Which of 9 films with (11-20) faces reaches a surface energy of 0.53 J/m² within 0.07 J/m²? We answer this by calculating each candidate in turn with PET-OMat-S in UPET. Previous calculations supply the mean nearest-neighbour distance for each candidate, listed here.

| candidate | crystal structure | film | mean nearest-neighbour distance (Å) |
|---|---|---|---|
| VCoNiSi3(11-20) | R3m | 7.6 Å | 2.30 |
| MnBi(11-20) | NiAs type | 6.3 Å | 2.83 |
| AlGa3As2P2(11-20) | R3m | 9.8 Å | 2.40 |
| GaIn2As2P(11-20) | P3m1 | 8.4 Å | 2.52 |
| Al2In3As2P3(11-20) | R3m | 4.1 Å | 2.44 |
| ScB2(11-20) | P6/mmm | 10.9 Å | 1.99 |
| Mg2Zn2HgTe5(11-20) | R3m | 9.0 Å | 2.70 |
| ZnCdHgSe3(11-20) | P3m1 | 4.3 Å | 2.51 |
| Al2Co(11-20) | P-3m1 | 4.1 Å | 2.38 |

Earlier results for films with (11-20) faces show that those with a larger mean nearest-neighbour distance mostly have a lower surface energy. This guides the choice of candidates.

AlGa3As2P2(11-20) comes first and gives 0.67 J/m². Since the value lies above the target, we choose a larger mean nearest-neighbour distance and calculate Al2In3As2P3(11-20) (2.44 Å), which gives 0.48 J/m². That matches the target of 0.53 J/m², and the search stops after two runs.